Calculations with PET-OMat-S (UPET) were used to establish which thickness of a film with (10-11) faces brings the surface energy of NbB2 (P6/mmm) to 1.890 J/m², with a tolerance of 0.005 J/m². At 4.2, 8.3, 12.5 and 16.6 Å, and at no other setting, runs could be performed.

The first run, at 12.5 Å, gives 1.876 J/m². To see which way to move from a value that is too low, the setting is changed to 8.3 Å, where the result is 1.888 J/m². The result meets the target of 1.890 J/m² within the tolerance, which ends the search.